This report tracks a search among 13 crystals that contain zinc for an electronic permittivity of 6.06 within 0.10, using PBE in VASP, one candidate per run. Earlier calculations have already provided the band gap of every candidate:

```
candidate          band gap (eV)
La2ZnP2Te (P-6m2)           1.23
CaZnCdS3 (P3m1)             1.52
MgZnO2 (Pmc2_1)             2.03
CdZnS2 (P-4m2)              1.36
ZnF2 (fluorite)             3.25
Mg2ZnO3 (P-3m1)             2.89
Mg3ZnSe4 (Cm)               2.01
Zn5CdS6 (P31m)              1.83
Ta2Zn2O7 (Fd-3m)            1.62
Mg2Zn2SeS3 (P3m1)           1.76
Mg3ZnO4 (Cm)                2.52
ZnAl4CdO8 (F-43m)           3.11
ZnBe3O4 (Amm2)              3.54
```

For crystals that contain zinc, earlier results link a larger band gap mostly to a lower electronic permittivity. The next candidate is chosen accordingly. The first calculation, for MgZnO2, gives 3.69. The result is below the target, so the next candidate has a smaller band gap. La2ZnP2Te, at 1.23 eV, gives 8.23. A straight line through the last two results meets the target at a band gap of about 1.61 eV, so we calculate Ta2Zn2O7, the nearest remaining at 1.62 eV, and get 6.00. That matches the target of 6.06, so this crystal is the one sought. The search ends after three runs.